This search finds the biaxial strain in the (0001) plane for which ZrN (NiAs type) reaches an in-plane stress of 4.8 GPa, with a tolerance of 1.0 GPa. Runs use r2SCAN in VASP 6.6.1. Calculations can be set up at -1.6, -0.8, +0.8 and +1.6 % and at no other settings.

The search begins at −1.6 %, with a result of −10.0 GPa. More stretching needs more tensile stress. As the value is too low, −0.8 % is the next setting to try. It gives −5.0 GPa.

From a straight line through the last two points, the target lies near +0.77 %. At +0.8 %, the nearest setting, the result is 4.7 GPa. This is close enough to 4.8 GPa. The search is complete.

The table gives every run from the preceding steps, ordered as they were performed.

```
strain (%),in-plane stress (GPa)
-1.6,-10.0
-0.8,-5.0
0.8,4.7
```